Finding a target mean nearest-neighbour distance for SiSn3O8 (Pmmm) by varying the biaxial strain in the (010) plane

Using rigid-ion Morse in LAMMPS 22 Jul 2025, we calculate the mean nearest-neighbour distance of SiSn3O8 (Pmmm) at several settings of the biaxial strain in the (010) plane, looking for the one that gives 1.932 Å within 0.001 Å. Runs are available at -2, -1, 0, +1 and +2 % and at no other settings.

Our starting point is 0 %, which gives 1.936 Å. A value that is too high can be corrected with some basic physics: stretching a crystal usually moves its atoms apart. So we move to -1 %. This gives 1.933 Å. This result is close enough to the target, so the search stops after two runs.